Using the unnamed code with HISS, the band gap is calculated for candidates from 11 crystals of four elements, one at a time, until one reaches 3.4 eV within 0.1 eV. Structural relaxation was carried out separately, with HSE06, before the present calculations were run. The mean atomic mass is already known for every candidate and is listed below.

```
candidate	mean atomic mass (u)
SrAlGaSe4 (P4/nbm)	71
ZnAlPS (R3m)	39
Mg2CdHgTe4 (P3m1)	109
LaLu3Al4O12 (Im-3m)	48
BeAg2SnS4 (I-4)	59
La2SeNF (C2/m)	78
Cd2SiSnP4 (I-4)	62
BaSrGe2O6 (Fm-3m)	47
Ba2GaFe3O8 (P3)	46
MgMnW2O8 (P2)	48
CdHg2Se2S (Cmc2_1)	117
```

For crystals of four elements, previous results indicate that the band gap is mostly smaller where the mean atomic mass is higher, and the search makes use of this. The search starts with Cd2SiSnP4, which gives 2.4 eV. With the value below the target, a candidate with a lower mean atomic mass is needed, and ZnAlPS (39 u) gives 3.4 eV. That matches the target of 3.4 eV to within tolerance, so this crystal is the one sought, found after two runs.